# Locating the pressure that gives Ni2Pd7Sn2Sb (P-3m1) a chosen lattice parameter a

For Ni2Pd7Sn2Sb (P-3m1), the question is which pressure gives a lattice parameter a of 4.369 Å, to within 0.005 Å. It is answered with PET-MAD-S 1.6 calculations in UPET. Calculations are restricted to 0, 4, 8 and 12 GPa, with no values in between.

The search starts at 12 GPa, which gives 4.342 Å. So far the value is too low. It is known that pressure usually shortens the lattice parameters. Accordingly, 4 GPa is tried next and gives 4.404 Å.

From the last two runs, a linear estimate places the target at roughly 8.5 GPa. The run at 8 GPa, the nearest setting, yields 4.371 Å. This is within the tolerance, so the search ends.